The target is a density of 3.851 g/cm³, within 0.100 g/cm³, among 14 crystals that contain chlorine. Calculations with HSE06 in VASP were done for one candidate at a time.

The mean atomic mass was already available for all the candidates and is listed below.

```
candidate	mean atomic mass (u)
Cs2AgBiCl6 (Fm-3m)	80
Na2InH4ClO4 (P4/nmm)	22
K2PtCl6 (Fm-3m)	54
Ca4ClF7 (Pm)	27
Li6PClO5 (F-43m)	14
AgHgSCl (Pmma)	94
Li6NCl3 (P-3m1)	16
Na2BH4ClO4 (P4/nmm)	13
Ba4ClF7 (Pm)	60
Na4InBH8Cl2O8 (P-4m2)	18
TlCl (rock salt)	120
Rb2PtCl6 (Fm-3m)	64
Cs2PtCl6 (Fm-3m)	75
Cs2NiBrCl5 (I4mm)	65
```

Earlier results for crystals that contain chlorine show that those with a higher mean atomic mass mostly have a higher density, and this was used to guide the choice of candidates.

First, Na2InH4ClO4 was calculated, and the result is 2.718 g/cm³. The result falls short of the target, so K2PtCl6 was chosen for its higher mean atomic mass (54 u). It gives 3.305 g/cm³. A linear estimate based on the last two results suggests a mean atomic mass of about 84 u. Of the remaining crystals, Cs2AgBiCl6 (80 u) lies nearest to this, and its result is 4.090 g/cm³. The last two results give a linear estimate of about 72 u for the mean atomic mass. Among those left, Cs2PtCl6 comes nearest at 75 u, and its result is 3.880 g/cm³. This is within the tolerance, so this crystal is the one that was being looked for.